On the choice of biaxial strain in the (0001) plane that gives Al4As3P (R3m) a desired volume per atom

Calculations with GFN1-xTB in tblite 0.8.0 are used to determine the biaxial strain in the (0001) plane at which Al4As3P (R3m) attains a volume per atom of 20.716 Å³, to within 0.090 Å³. Only the settings -3, -1.5, 0, +1.5 and +3 % are open to calculation, which means that the value in question has to be located within this fixed set.

We begin at 0 %, where the calculation gives 21.561 Å³.
It is known that stretching a crystal usually gives it more volume. With the current value too high, this fixes the side on which the search must continue, and the run with -3 % returned 20.693 Å³.
The result falls within the tolerance of the target, and the search is complete after two runs.
The setting that gives exactly 20.716 Å³ lies, by interpolation between the runs, at about -2.92 %.